Among 10 crystals of space group Imm2 that contain phosphorus, I looked for one with a minimum optical phonon frequency of 39.83 cm⁻¹ (within 6.00 cm⁻¹), calculating the candidates one after another with MACE-MPA-0+D3(BJ) in MACE. The mean atomic mass is already known for every candidate and is listed below.

| candidate | mean atomic mass (u) |
|---|---|
| In5Sb2As2P | 99.84 |
| Al3PN2 | 23.32 |
| TaNbP2 | 83.95 |
| Al4GaP5 | 33.25 |
| In5SbAs2P2 | 90.77 |
| Ga2BP3 | 40.53 |
| Al2B3PN4 | 17.34 |
| In2BP3 | 55.56 |
| Al3As2P | 43.63 |
| Al3In2As4P | 64.12 |

For crystals of space group Imm2 that contain phosphorus, earlier results show that the minimum optical phonon frequency is mostly lower where the mean atomic mass is higher, so the search follows that trend.

1. The search begins with Al2B3PN4, for which the minimum optical phonon frequency is 181.28 cm⁻¹.
2. The result is too high, so a crystal whose mean atomic mass is higher comes next. That is In5SbAs2P2 (90.77 u), which gives 35.72 cm⁻¹.

That matches the target of 39.83 cm⁻¹, and the search ends after two runs.